Target: a refractive index at 193 nm of 3.09 for MoO3 (P2_1/m), tolerance 0.01. Variable: biaxial strain in the (001) plane. Calculations: r2SCAN+rVV10 (shifted to the M06 gap) in VASP. Calculations can be carried out for -1.5, -1, -0.5 and 0 % only, and at no other setting.

The first run, at −0.5 %, gives 3.16. Since the result exceeds the target and a single point gives no direction, a probe at −1 % follows. It returns 3.12. The last two runs, joined by a straight line, give an estimate of about −1.38 %. The next run is at −1.5 %, the nearest setting available, and gives 3.09. This is within tolerance of the target, and the search ends.